This search looks for the shear strain between [0001] and [1-100] that gives KNaNb2O6 (R3m) a minimum direct gap of 2.46 eV. The tolerance is 0.02 eV. Each run uses PBE in GPAW. Only 0, +1.2, +2.4 and +3.6 % can be used. Other settings are not available for runs.

First run: at +3.6 %, the value is 2.24 eV. No setting lies past the one used first. That first value was too low. The search can therefore move in one direction only. It moves to +2.4 %, which gives 2.34 eV. The last two runs define a straight line. It meets the target near +1.0 %. The run is made at +1.2 %, the nearest setting, and gives 2.46 eV. The result meets the target of 2.46 eV within the tolerance. The search stops after three runs.